We want to find the biaxial strain in the (0001) plane that brings the volume per atom of AlBPN (P3m1) to 11.419 Å³, within 0.040 Å³. The volume per atom is calculated with PET-OMat-S, using UPET. The available settings are limited to -2, -1, 0, +1 and +2 %, and no runs are possible between or beyond them.

A first run at 0 % gives 11.638 Å³. So far the result is too high. It is known that stretching a crystal usually gives it more volume, and this points to -2 % as the next setting. That run gives 11.248 Å³. A straight line through the last two runs reaches the target at about -1.1 %. The nearest available setting is -1 %, which gives 11.438 Å³. That result is close enough to 11.419 Å³, and the search stops.

The following table gives each run in turn, in the same order as the calculations were done.

```
strain (%)  volume per atom (Å³)
0                         11.638
-2                        11.248
-1                        11.438
```